## Which of the crystals of three elements has the wanted longitudinal speed of sound

Calculations in UPET 0.3.1 with PET-OMat-S give the longitudinal speed of sound of one candidate at a time. The search covers 11 crystals of three elements. The target is 4.061 km/s, within 0.100 km/s. The table lists the known mean atomic mass of each candidate:

| candidate | mean atomic mass (u) |
|---|---|
| Si4SnC5 (I-4) | 29.1 |
| Sc2AlN3 (Imm2) | 26.5 |
| CrFe3O6 (R3) | 31.6 |
| VSiGe (F222) | 50.6 |
| Ta3NbN4 (Imm2) | 86.5 |
| ScWC2 (P6_3/mmc) | 63.2 |
| Ru4AsP (P4mm) | 85.0 |
| Mn2AlP (P2_1) | 42.0 |
| Al3Co2Ag (P2/m) | 51.1 |
| NaNi4Sb12 (Im-3) | 101.1 |
| TaNb2W5 (I4/mmm) | 160.7 |

A rule from earlier results applies to crystals of three elements. Those with a higher mean atomic mass mostly have a lower longitudinal speed of sound. So the mean atomic mass guides the choice.

1. The search begins with ScWC2. It gives 6.856 km/s.
2. The value is above the target. Next is NaNi4Sb12, with a higher mean atomic mass of 101.1 u. It gives 4.001 km/s.

The result matches 4.061 km/s within the tolerance. The search among the crystals stops here.